The minimum direct gap of crystals that contain nitrogen and the search for a specified value

The question addressed is which of 12 crystals that contain nitrogen reaches a minimum direct gap of 4.01 eV, within 0.10 eV. The minimum direct gap is obtained candidate by candidate from WC calculations in Quantum ESPRESSO 7.5. The calculations were performed on structures that had been relaxed with PBEsol beforehand. The following table gives the known mean atomic mass for every candidate.

| candidate | structure | mean atomic mass (u) |
|---|---|---|
| GaAl3N4 | P3m1 | 26 |
| Ge3N4 | P6_3/m | 39 |
| KCSN | Pbcm | 24 |
| Zr3Si3N8 | P-6 | 34 |
| Sc3AlInN5 | R3m | 35 |
| Y3Al2InN6 | Cm | 43 |
| YGa4BN6 | P3m1 | 39 |
| SiGeN2O | Cm | 29 |
| Al2Ga3InN6 | Cm | 38 |
| Ga3InN4 | P-4m2 | 48 |
| GaAl3N4 | I-42m | 26 |
| Ga2InN3 | I-4m2 | 49 |

Earlier results for crystals that contain nitrogen show that those with a higher mean atomic mass mostly have a smaller minimum direct gap. This guides the choice of candidates.

The first candidate is Sc3AlInN5, with a calculated minimum direct gap of 1.26 eV. As the result falls short of the target, the next candidate should have a lower mean atomic mass. KCSN, at 24 u, is chosen and yields 4.01 eV. The search among the crystals is therefore complete, with this crystal meeting the target of 4.01 eV.